We search 14 films that contain lanthanum for one with a density of states near the Fermi level of 0.30 states/eV per atom, allowing 0.03 states/eV per atom either way. Each candidate is calculated on its own, with PBE in the unnamed code. Here is the mean nearest-neighbour distance for each candidate, as found in earlier calculations:

```
candidate         crystal structure                     film  mean nearest-neighbour distance (Å)
LaNiSi(100)                  I4_1md                    4.2 Å                                2.478
La3Ce2C10(110)                    –  14 Å, Ce at the surface                                1.746
LiLaVO4(100)                 P4/nmm                    7.6 Å                                2.005
CaLaCu4Ge4(010)                C2/m                    8.4 Å                                2.567
NaLaNi2O4(010)                 Amm2                    9.1 Å                                1.965
LaSiGe(100)                   I-4m2                    6.4 Å                                2.689
Ba5LaAl4Si4(010)                  –  10 Å, La at the surface                                2.862
La3Y2C10(110)                     –   14 Å, Y at the surface                                1.730
La2ScNbTe2(100)                   –   9 Å, Nb at the surface                                2.924
LaNi2SiSn(100)                 I4mm                    4.3 Å                                2.415
La3ScGe3(11-20)               P-6m2                    4.7 Å                                2.851
Sr2La3C10(110)                    –  14 Å, Sr at the surface                                1.736
LaMn2Si2(101)                I4/mmm                   11.3 Å                                2.499
LaY(11-20)                      R3m                    5.5 Å                                3.481
```

Earlier results tell us something useful about films that contain lanthanum: when the mean nearest-neighbour distance is larger, the density of states near the Fermi level is mostly higher as well. This guides which candidate we pick.

Our first candidate, CaLaCu4Ge4(010), gives 0.44 states/eV per atom.

The value is above the target. We move to a smaller mean nearest-neighbour distance and pick LaNi2SiSn(100), with 2.415 Å, which gives 0.68 states/eV per atom.

The value for LaNi2SiSn(100) went the wrong way, even though its mean nearest-neighbour distance suggested otherwise. So the mean nearest-neighbour distance is not all that counts, and we continue. Since the result is too high, the next candidate should have a smaller mean nearest-neighbour distance. We take LiLaVO4(100) (2.005 Å) and get 0.31 states/eV per atom.

This crystal matches the target of 0.30 states/eV per atom, so we are done after three runs.